Which of 11 crystals that contain aluminium has a maximum zone-centre phonon frequency without LO shift of 959.21 cm⁻¹, within 30.00 cm⁻¹? The maximum zone-centre phonon frequency without LO shift is calculated for one candidate at a time, with PBEsol in VASP 6.6.1. We start from known values of the mean nearest-neighbour distance. Earlier calculations give them for all candidates, as listed below.

<table>
<tr><th>candidate</th><th>structure</th><th>mean nearest-neighbour distance (Å)</th></tr>
<tr><td>Sc2Al2InN5</td><td>C2/m</td><td>2.0995</td></tr>
<tr><td>KAl4IO6</td><td>P6/mmm</td><td>1.9995</td></tr>
<tr><td>AlCo3C</td><td>Pm-3m</td><td>1.9922</td></tr>
<tr><td>Sr2AlSbO6</td><td>Fm-3m</td><td>2.0846</td></tr>
<tr><td>AlB3N4</td><td>P3m1</td><td>1.5837</td></tr>
<tr><td>Al2GaNi2</td><td>P3m1</td><td>2.4127</td></tr>
<tr><td>YAl2GaN4</td><td>C2/m</td><td>2.0537</td></tr>
<tr><td>NbAl2</td><td>P6/mmm</td><td>2.6466</td></tr>
<tr><td>Al4P3N</td><td>Amm2</td><td>2.1440</td></tr>
<tr><td>Al2CoNi</td><td>P4/mmm</td><td>2.4647</td></tr>
<tr><td>ScAl2BN4</td><td>P-42m</td><td>1.7680</td></tr>
</table>

We choose candidates using a trend in earlier results for crystals that contain aluminium. In these, the maximum zone-centre phonon frequency without LO shift is mostly lower when the mean nearest-neighbour distance is larger.

The search begins with Al2GaNi2. Its maximum zone-centre phonon frequency without LO shift is 369.42 cm⁻¹. Since the value is too low, we move to a smaller mean nearest-neighbour distance. The candidate is ScAl2BN4 (1.7680 Å), which gives 766.62 cm⁻¹. Too low. A crystal with a smaller mean nearest-neighbour distance is next. AlB3N4 has 1.5837 Å and gives 1204.08 cm⁻¹. The search is complete, and it found nothing. Following the search rule, the wanted crystal should have a mean nearest-neighbour distance from 1.5837 Å to 1.7680 Å. Not one of the untried candidates lies in this span. Over three runs, the closest value was 766.62 cm⁻¹, for ScAl2BN4.